Screening of crystals of space group P3m1 for a given effective hole mass

We sought the crystal among 11 crystals of space group P3m1 whose effective hole mass is 0.411 mₑ, within 0.100 mₑ. The effective hole mass was calculated for one candidate at a time with PBEsol in VASP. For each candidate, the band gap has been calculated previously. The values are collected below.

\begin{tabular}{lr}
\hline
candidate & band gap (eV) \\
\hline
Hf3SnO8 & 3.88 \\
Cd3Pb3SeS5 & 0.52 \\
Mg3Cd5SeS7 & 1.11 \\
SrCeO3 & 1.98 \\
MgZn3Se4 & 1.39 \\
Al6Sb3As2P & 0.41 \\
Al5In3As8 & 0.56 \\
Ca8MgCdSe10 & 1.23 \\
SiGe2PbO8 & 1.24 \\
Al2Ga6As7P & 0.62 \\
NaSbTeSe & 0.33 \\
\hline
\end{tabular}

In earlier results for crystals of space group P3m1, crystals whose band gap is larger mostly have a larger effective hole mass. We rely on this trend when selecting candidates.

The first candidate was Al5In3As8, with an effective hole mass of 0.175 mₑ. The last result fell short of the target. We therefore moved to a larger band gap and calculated Al2Ga6As7P (0.62 eV), obtaining 0.148 mₑ. The result for Al2Ga6As7P moved away from the target, against the rule of thumb. So the band gap is not all that counts. To raise the result, the next candidate needed a larger band gap. Mg3Cd5SeS7, with 1.11 eV, gave 0.433 mₑ. It is therefore the crystal that was looked for. The search required three runs.